We search 12 crystals of space group Fm-3m for a mean nearest-neighbour distance of 3.134 Å, allowing 0.040 Å. One candidate at a time is calculated with OFR2 in VASP 6.6.1.

Each candidate comes with its mean atomic mass, which is already known:

```
candidate,mean atomic mass (u)
Ba2TiSnO6,53.7
Ba2ZrTiO6,51.0
InAu3,176.4
Co7Pt,76.0
Sr2NbAlO6,39.1
Ba2TaAsO6,62.7
Sr2VAlO6,34.9
MnFe3,55.6
Ba2NbAlO6,49.1
SrYPb6,177.5
AlRu7,91.8
In3Au,135.4
```

Earlier results hold a useful trend for crystals of space group Fm-3m. Their mean nearest-neighbour distances mostly rise with their mean atomic masses, so a higher mean atomic mass points to a larger mean nearest-neighbour distance, and this guides the choice.

Starting with AlRu7, the mean nearest-neighbour distance comes out as 2.672 Å. The result is too low. With a higher mean atomic mass of 135.4 u, In3Au is next and gives 3.107 Å. Its value matches the target of 3.134 Å within the tolerance, so this is the crystal we were looking for.